Calculations with PET-OMat-S in UPET 0.3.1 were used to find the thickness of a film with (11-20) faces that brought the mean nearest-neighbour distance of ZrHfN2 (P-6m2) to 2.12 Å, within 0.01 Å. Runs were possible only at 4.7, 6.3, 7.9 and 9.4 Å.

The first run, at 7.9 Å, gave 2.15 Å. Since the value was too high and one run gave no direction, the next run was placed at 9.4 Å. Result: 2.18 Å.

The result moved away from the target, so the setting was changed to 6.3 Å, on the other side. Result: 2.13 Å. The search ended here, since the result was inside the tolerance. Total: three runs.